Task: among 10 crystals that contain sulfur, find one whose density is 4.144 g/cm³, within 0.090 g/cm³. Candidates are computed one after another. We use PBE+D4 in CP2K. We already know the mean atomic mass of every candidate. The table lists these values.

| candidate | mean atomic mass (u) |
|---|---|
| Zn3CdS4 (Amm2) | 54.6 |
| Cu2AuAsSe3S (Cm) | 83.5 |
| Cd5Te4S (R3m) | 110.5 |
| As2S3 (C2/m) | 49.2 |
| GaTlS2 (P-6m2) | 84.6 |
| Zn4S3O (P-43m) | 46.7 |
| NaLi2Bi3S6 (C2/m) | 71.3 |
| Li3PS4 (I-42m) | 22.5 |
| Hg2SeS (P-4m2) | 128.1 |
| ZnS (zinc blende) | 48.7 |

Among crystals that contain sulfur, a higher mean atomic mass mostly goes with a higher density. Earlier results show this. We use it to pick the next candidate.

1. The search begins with Hg2SeS. It gives 7.612 g/cm³.
2. The value is too high. We choose Zn3CdS4, whose mean atomic mass is lower, at 54.6 u. It returns 4.110 g/cm³.

This crystal is the one we were looking for. The search ends.